For CoCu3 (Cmcm), which share of Cu replaced by Au gives a lattice parameter c of 3.611 Å? A result within 0.001 Å counts. We find out with EAM in LAMMPS. Pick from 0, 4.17, 8.33 and 16.67 %. Those are the only settings we can run.

The first try is at 0 %, and it gives 3.590 Å.

Since the first setting was at the end of the list and gave a value that is too low, the remaining settings all lie on one side. We take 4.17 %. The result is 3.598 Å.

Draw a straight line through the last two results. It hits the target near 10.9 %. We run at 8.33 %, the closest setting we have, and get 3.605 Å.

Right direction, not far enough. We continue to 16.67 % and get 3.611 Å.

That falls within the tolerance. We are done after four runs.